**A wanted work function among films that contain silicon**

The question is which of 11 films that contain silicon comes within 0.04 eV of a work function of 4.95 eV. Calculations with PBEsol in the unnamed plane-wave code check one candidate at a time.

Each candidate already has a calculated mean nearest-neighbour distance. The values are these:

| candidate | crystal structure | film | mean nearest-neighbour distance (Å) |
|---|---|---|---|
| Co2Ir7Ru5Si14(110) | – | 15 Å, Co at the surface | 2.439 |
| La2SiC3(001) | – | 13 Å, Si at the surface | 1.877 |
| NiPdSi(010) | Amm2 | 5.6 Å | 2.312 |
| CaMgSi2Ge2(11-20) | R3m | 3.8 Å | 2.526 |
| W2MoSi4Ge2(100) | Fmm2 | 9.2 Å | 2.541 |
| CoNi2Si6(100) | Immm | 5.7 Å | 2.290 |
| TiVSi2Ge2(110) | F222 | 10.3 Å | 2.495 |
| NiPtSi(100) | I-4m2 | 3.9 Å | 2.347 |
| VReSi4(100) | C2/m | 11.5 Å | 2.509 |
| Y2Sc4Pt9Si6(010) | – | 13 Å, Y at the surface | 2.524 |
| W2MoSiGe5(001) | C2 | 20.2 Å | 2.551 |

In films that contain silicon, a larger mean nearest-neighbour distance usually comes with a smaller work function, according to earlier results. The search relies on this. For NiPdSi(010), the first candidate, the calculation gives 4.88 eV. That is too low, so the next candidate has a smaller mean nearest-neighbour distance: CoNi2Si6(100), at 2.290 Å. It gives 4.93 eV. This crystal is the one the search looks for, and the search ends after two runs.